Question: which of 11 crystals that contain lead has a minimum direct gap of 3.129 eV, within 0.100 eV? We calculate the minimum direct gap one candidate at a time, using r2SCAN in VASP. The mean atomic mass is already known for every candidate. It is listed below.

```
candidate    structure  mean atomic mass (u)
Cd3PbS4            R3m                  84.1
Pb4Te3S           C2/m                 155.5
Hg5PbSe3S3          Cm                 128.6
Pb2CBr2O3       P4/mbm                  79.3
SiSnPb2As4         I-4                 107.6
RbPb2PBr2        P-6m2                 115.1
GePbTeS            R3m                 109.9
SnPb5Se6          P2/m                 135.7
ZrTiSnPb3O9         Cm                  68.2
HfTiPb3O7         I4mm                  80.0
HgPbSe2           P3m1                 141.4
```

For crystals that contain lead, earlier results link mean atomic mass and minimum direct gap. As the mean atomic mass rises, the minimum direct gap usually falls. The choice follows that link.

First up is Hg5PbSe3S3, with a minimum direct gap of 0.348 eV. The value falls short. ZrTiSnPb3O9 has a lower mean atomic mass, namely 68.2 u. We calculate it and get 3.358 eV. A linear estimate from the last two points suggests a mean atomic mass near 72.8 u. The closest remaining crystal is Pb2CBr2O3, at 79.3 u. The result is 3.242 eV. Drawing a straight line through the last two results gives a mean atomic mass of about 90.1 u. We pick Cd3PbS4, whose mean atomic mass of 84.1 u is closest. It gives 1.835 eV. The result is below the target. The next candidate should have a lower mean atomic mass. We take HfTiPb3O7, whose mean atomic mass is 80.0 u, and get 2.098 eV. After five runs, the search ends without a match. The results point to a mean atomic mass between 79.3 u and 80.0 u for the wanted crystal. No candidate left to try has a mean atomic mass in that window. The nearest value came from Pb2CBr2O3, with 3.242 eV.